The question was which of 11 crystals that contain yttrium has a density of 5.977 g/cm³, within 0.100 g/cm³. I calculated the density one candidate at a time with PBE in VASP.

The table gives the mean atomic mass, known beforehand, for each candidate.

```
candidate          mean atomic mass (u)
Y2Mo2C (I4/mmm)                    76.3
Y3Ir (Pnma)                       114.7
Y2MgC2 (P-3m1)                     45.2
Y3F2 (Pmmm)                        60.9
Y3Si2F (P4mm)                      57.0
Y4Os (Im-3m)                      109.2
LaYO (P-6m2)                       81.3
Y3F2 (R-3m)                        60.9
Tb3YPb (Cmmm)                     154.6
Tb3YPb (P-62m)                    154.6
YRe3 (Cu3Au type)                 161.9
```

The guide here was a trend from earlier results for crystals that contain yttrium, in which a higher mean atomic mass mostly comes with a higher density.

First up was Y3Si2F, with a result of 4.228 g/cm³. To bring the value up, I chose LaYO, with a higher mean atomic mass of 81.3 u, and it gave 5.400 g/cm³. Since the result was too low, I moved to a crystal with a higher mean atomic mass, Y4Os (109.2 u), and got 5.932 g/cm³. Since this is within the tolerance, this crystal is the answer, found after three runs.